# Finding the share of Mn replaced by Fe that gives MnCoP (P-62m) a chosen lattice parameter a

The aim is to find the share of Mn replaced by Fe for which MnCoP (P-62m) has a lattice parameter a of 5.6490 Å, with a tolerance of 0.0060 Å. Each run is a calculation with PBEsol in VASP. Calculations are available only at the following settings: 0, 33.3, 66.7 and 100 %.

We start at 66.7 %, which gives 5.6871 Å. This value is too high. With only one run we cannot tell in which direction to move, so we try 0 % next and get 5.7684 Å. A straight line through the two latest points meets the target at roughly 98 %, so the next run is at the nearest available setting, 100 %. It yields 5.6476 Å. With this result the target of 5.6490 Å is met, and the search ends.